Which strain along [110] under uniaxial stress gives Ba2ZrSnO6 (P4/mmm) the transverse strain we want?

Calculations with rigid-ion Morse, run in LAMMPS, are used here to find the strain along [110] under uniaxial stress that brings the transverse strain of Ba2ZrSnO6 (P4/mmm) to 0.26 % within 0.05 %. The calculations can only be run at a fixed set of settings: -2, -1, +1 and +2 %.

Starting at +1 %, the calculation gives -0.22 %. The result so far is too low, and physics points the way: a crystal that is stretched in one direction usually shrinks across it. Moving accordingly to -1 % gives 0.23 %. With that, the target of 0.26 % is met within the tolerance after two runs.